**Finding the biaxial strain in the (0001) plane that gives Li3Fe3PdO8 (R-3m) a chosen volume per atom**

Calculations with r2SCAN in VASP are used to find the biaxial strain in the (0001) plane at which the volume per atom of Li3Fe3PdO8 (R-3m) comes to 9.732 Å³, within 0.020 Å³. The available runs cover -1.6, -0.8, 0, +0.8 and +1.6 % and nothing in between.

The first run, at 0 %, gives 9.797 Å³.

It is known that stretching a crystal usually gives it more volume. With the current value too high, the search moves to −1.6 % and obtains 9.584 Å³.

A linear estimate from the last two results points to about −0.49 %. We run the nearest available setting, −0.8 %, and get 9.691 Å³.

The search ends without a match. The target, 9.732 Å³, falls between the results for −0.8 % and 0 %, two adjacent settings, yet both miss it by more than the tolerance. The nearest result is 9.691 Å³, from −0.8 %. Drawing a straight line between the two results puts the target at roughly −0.49 %.